## Search over the biaxial strain in the (110) plane for a target strain normal to the plane of AlP (zinc blende)

I wanted to know at which biaxial strain in the (110) plane the strain normal to the plane of AlP (zinc blende) would come to 1.1 %, within 0.1 %. This was worked out with WC calculations in GPAW. Calculations could be done only for the settings -1.6, -0.8, +0.8 and +1.6 %, and no values between or beyond these were available.

The first run, at +0.8 %, gave −0.5 %.

At this point the value was too low. From physics, a crystal that is stretched in a plane usually gets thinner across it. Following this, −1.6 % was run next and gave 1.1 %. Since this lay within the tolerance, no further runs were needed, and two runs had been made in total.